### Finding the strain along [001] under uniaxial stress at which RbKCa2F6 (Fm-3m) reaches a target minimum direct gap

Which strain along [001] under uniaxial stress gives RbKCa2F6 (Fm-3m) a minimum direct gap of 7.219 eV, to within 0.006 eV? This is determined by calculations with r2SCAN+D4 in VASP. Structure relaxation was done separately, with r2SCAN, before these calculations. No settings other than 0, +1, +2 and +3 % can be run.

A first calculation at +1 % yields 7.181 eV. This is under the target. A second point is needed to see which way to move, so the next run is at +3 %: 7.099 eV. A straight line through the last two runs reaches the target at about +0.1 %. The nearest available setting is 0 %, which gives 7.220 eV. That meets the target of 7.219 eV. Search complete.